One at a time, 10 crystals of space group P-4m2 are examined with vdW-DF-cx in VASP to find a crystal whose density of states near the Fermi level comes to 1.135 states/eV per atom, within 0.030 states/eV per atom. The following table gives the volume per atom for every candidate, taken from earlier calculations.

\begin{tabular}{lr}
\hline
candidate & volume per atom (Å³) \\
\hline
Fe2Ni3Pt3 & 12.69 \\
Mg2PbP2 & 21.77 \\
Co3Ni3PtW & 11.54 \\
Co3Ni3CuPt & 11.22 \\
Hg2PbP2 & 23.09 \\
MnCo3Ni3Pt & 11.25 \\
FeCo3Ni3Pt & 11.22 \\
Fe2Ni3Au3 & 13.39 \\
Zn2PbP2 & 19.40 \\
Cd2PbP2 & 22.86 \\
\hline
\end{tabular}

In crystals of space group P-4m2, as earlier calculations show, a larger volume per atom mostly coincides with a lower density of states near the Fermi level. The search takes this tendency as its guide. The first calculation, for Zn2PbP2, yields 0.447 states/eV per atom. With the value below the target, FeCo3Ni3Pt is chosen for its smaller volume per atom of 11.22 Å³. Its result is 1.150 states/eV per atom. That matches the target of 1.135 states/eV per atom, so this crystal is the one being looked for.